Determination of the pressure at which Ge5Sn (Cm) attains a target volume per atom

To locate the pressure giving a volume per atom of 22.91 Å³ (within 0.03 Å³) for Ge5Sn (Cm), a series of LDA calculations was run in CP2K. The grid of settings comprised 0, 0.5, 1, 1.5 and 2 GPa only.

The first run, at 1.5 GPa, gave 23.05 Å³. The run so far had given a value that was too high. The next setting, 2 GPa, was taken on the side indicated because pressure lowers the volume per atom. It yielded 22.90 Å³. This was within the tolerance, and the search ended. The setting at which exactly 22.91 Å³ would be reached, interpolated between the runs, was about 1.967 GPa.